Problem: for NaPTeSe (P3m1), which pressure brings the density to 3.72 g/cm³ within 0.02 g/cm³? Each trial is an rSCAN calculation in VASP 6.6.1. Only the settings 0, 1.5, 3 and 4.5 GPa can be used for runs.

Run 1, at 0 GPa, gives 3.41 g/cm³. With the value too low and given that pressure raises the density, the search moves to 3 GPa. Result: 3.73 g/cm³. This is within the tolerance, and the search stops here, after two runs. Between the runs, an interpolation puts exactly 3.72 g/cm³ at about 2.91 GPa.